## Which of the crystals of two elements has the wanted effective hole mass

Question: which of 13 crystals of two elements has an effective hole mass of 1.32 mₑ, within 0.05 mₑ? We calculate the effective hole mass with TASK in GPAW 26.7.0, one candidate at a time. Structure relaxation was done separately, with PBEsol. Here is the band gap of each candidate, known from earlier calculations:

```
candidate,structure,band gap (eV)
Li3As,P6_3/mmc,1.73
Li3N,P6/mmm,1.87
BeTe,zinc blende,3.03
BeO,wurtzite,9.89
GaAs,zinc blende,1.63
PtAs2,Pa-3,0.49
SrS,rock salt,3.94
AlN,wurtzite,5.78
BP,zinc blende,1.47
ZnS,zinc blende,3.89
BeSe,zinc blende,3.91
GaSb,zinc blende,0.89
Ga2O3,C2/m,3.95
```

Among crystals of two elements, a larger band gap has mostly gone with a larger effective hole mass in earlier results, so the search uses that. We start with PtAs2, which gives 0.19 mₑ. The value falls short. A larger band gap should help, so Ga2O3, at 3.95 eV. It gives 3.05 mₑ. On a straight line through the last two points, the target needs a band gap of roughly 1.86 eV. Nearest among those left: Li3N, at 1.87 eV. It gives 1.32 mₑ. That settles it. This crystal is the one looked for.